This search looks for the shear strain between [1-100] and [11-20] that gives ZnS (P3m1) a minimum direct gap of 1.96 eV, allowing 0.01 eV. All runs are done in ABINIT with PBE. For this search, runs are limited to 0, +2.25, +4.5 and +6.75 %.

The first run, at 0 %, gives 2.01 eV. The first run used the outermost setting and gave a value that is too high. Only settings on one side remain, so the next run uses +4.5 %. It gives 1.90 eV. A straight line through the last two runs reaches the target at about +2.0 %. The nearest available setting is +2.25 %, which gives 1.96 eV. The value is within the tolerance. The search ends.